Among 12 crystals that contain scandium, one with a density of 5.54 g/cm³, within 0.10 g/cm³, is wanted. The calculations are done with MACE-MPA-0+D3(BJ) in MACE, candidate by candidate.

We already have the mean atomic mass for all candidates, as listed below.

| candidate | structure | mean atomic mass (u) |
|---|---|---|
| LaScAl2O6 | R32 | 33 |
| ScTiO3 | Pmn2_1 | 28 |
| ScZnInO4 | R3m | 41 |
| ScNbO4 | Cmmm | 34 |
| ScZnGaO4 | Imma | 35 |
| ScTa2InO8 | P2 | 54 |
| ScAlIn2O6 | P-6m2 | 40 |
| Sc2O3 | C2/m | 28 |
| Sc2Al2InN5 | R3m | 33 |
| ScAlBi2O6 | P-6m2 | 59 |
| ScGaIn2P4 | P3m1 | 59 |
| Sc2Te3 | R-3m | 95 |

The choice of candidate is guided by earlier results for crystals that contain scandium, in which a higher mean atomic mass mostly came with a higher density.

First, we calculate ScAlBi2O6. The result is 7.10 g/cm³. Since the result is above the target, we look for a lower mean atomic mass. LaScAl2O6, at 33 u, gives 5.38 g/cm³. The linear estimate from the last two results is a mean atomic mass of about 35 u. The closest remaining candidate is ScZnGaO4, with 35 u, and it yields 5.09 g/cm³. With ScZnGaO4, the value moved away from the target. The rule of thumb does not hold here, which means the mean atomic mass is not all that counts. We continue. Since the result is below the target, we look for a higher mean atomic mass. ScAlIn2O6, at 40 u, gives 5.48 g/cm³. That is close enough to 5.54 g/cm³, and the search among the crystals is complete.